Among 10 crystals that contain chromium, the search looks for a density of 12.5 g/cm³, allowing 0.3 g/cm³. Each candidate is calculated separately with MACE-MPA-0 in MACE 0.3.16.

The candidates and their known mean atomic masses:

| candidate | structure | mean atomic mass (u) |
|---|---|---|
| Cr2GaAuO4 | C2/m | 54 |
| Hf5CrN6 | P4/mmm | 86 |
| ZrHfCr2C2N2 | P3m1 | 53 |
| CrFeSiGe | P2_1 | 52 |
| CrMoSi4 | C2/m | 43 |
| CrSb2 | I4/mcm | 99 |
| Ta5Cr5N12 | P321 | 61 |
| Ta6Cr7 | R-3m | 112 |
| Ti2Cr2AlN3 | P6_3mc | 34 |
| CrBiO3 | R32 | 62 |

The choice of the next candidate follows a trend from earlier results for crystals that contain chromium: where the mean atomic mass is higher, the density is mostly higher as well. The calculation for CrMoSi4 comes first and yields 5.6 g/cm³. Since the value is below the target, the search moves to a higher mean atomic mass. Ta6Cr7, at 112 u, yields 12.5 g/cm³. With this result inside the tolerance, the crystal is identified and the search is complete after two runs.